Problem: which of 9 crystals of space group C2/m has a band gap of 1.64 eV, within 0.10 eV? The band gap is calculated with HSE03 in VASP 6.6.1, one candidate at a time. The crystal structures were relaxed beforehand with another method, r2SCAN.

Each candidate's mean atomic mass is listed here:

\begin{tabular}{lr}
\hline
candidate & mean atomic mass (u) \\
\hline
In2CoAg3O6 & 59.01 \\
ZrHfW2S8 & 74.49 \\
Ba2CuAg3O4 & 72.58 \\
LiVPO5 & 21.11 \\
MgH4Cl2O2 & 14.58 \\
NaNiO2 & 28.42 \\
Sc5InN6 & 35.30 \\
FeRuBi2O6 & 67.09 \\
ZrTiSn2S8 & 52.75 \\
\hline
\end{tabular}

Among crystals of space group C2/m, a higher mean atomic mass has mostly gone with a smaller band gap in earlier results, so the search uses this as a guide.

Starting with Sc5InN6, the result is 1.38 eV.

The result lies below the target, so NaNiO2, whose mean atomic mass is lower at 28.42 u, is tried. It gives 1.58 eV.

Since this result meets the target within the tolerance, this crystal is the answer.